### A search among crystals that contain niobium for a chosen mean nearest-neighbour distance

My question here is which of 13 crystals that contain niobium reaches a mean nearest-neighbour distance of 2.05 Å, with a tolerance of 0.03 Å. I answered it by calculating candidates one after another with MS-PBEl in VASP.

For each candidate the mean atomic mass is already known. It is listed in the following table.

| candidate | mean atomic mass (u) |
|---|---|
| NbAu2 (P6/mmm) | 162.28 |
| Nb2GaC (R-3m) | 66.89 |
| Nb2SeS (Pmm2) | 74.21 |
| Nb2CuSi2 (Immm) | 61.11 |
| NbO2 (Pa-3) | 41.63 |
| TaNbAl6 (P4/mmm) | 54.47 |
| ZrNbN2 (P-6m2) | 53.04 |
| NbMo5 (P4/mmm) | 95.44 |
| NbB (rock salt) | 51.86 |
| TaNbSi2C4 (P3m1) | 47.26 |
| NbS (NiAs type) | 62.48 |
| NbSe (WC type) | 85.94 |
| NbO2 (P4_2/mnm) | 41.63 |

For crystals that contain niobium, previous results indicate that the mean nearest-neighbour distance is mostly larger when the mean atomic mass is higher. This tells me which candidate to take next.

The first candidate is NbS, with a mean nearest-neighbour distance of 2.52 Å. The result is above the target. Moving to a lower mean atomic mass, I took NbO2 (Pa-3), at 41.63 u, which gives 2.07 Å. With this, I have found the crystal sought. The search took two runs.